Using PBE in VASP, we went through 12 crystals that contain calcium one candidate at a time, looking for one with a mean nearest-neighbour distance of 3.37 Å, within 0.05 Å.

The mean atomic mass is already known for every candidate and is listed below.

| candidate | structure | mean atomic mass (u) |
|---|---|---|
| BaCaWPbO6 | I-4 | 66.4 |
| Ca2TiCrO6 | P4/mmm | 27.6 |
| SrCaAl4Si4 | P2/m | 34.8 |
| Sr2Ca2InBi | Pmm2 | 96.5 |
| CaY | CsCl type | 64.5 |
| CaZr2PbO6 | Pmm2 | 52.6 |
| CaLaAl2O6 | Fm-3m | 32.9 |
| Ca2ZrSnO6 | P4/mmm | 38.6 |
| Ca3PF3 | Pm-3m | 29.7 |
| CaCdGeSe3 | P-6 | 77.0 |
| CaHfSnPbO6 | F-43m | 64.0 |
| CaTl | CsCl type | 122.2 |

We are guided by earlier results for crystals that contain calcium, in which a higher mean atomic mass mostly came with a larger mean nearest-neighbour distance. The first candidate is CaLaAl2O6, with a mean nearest-neighbour distance of 2.05 Å. The value lies below the target, so we move to Sr2Ca2InBi, whose higher mean atomic mass of 96.5 u should help. It gives 3.33 Å. This is within the tolerance of the target value, so this crystal is the one we were looking for, found after two runs.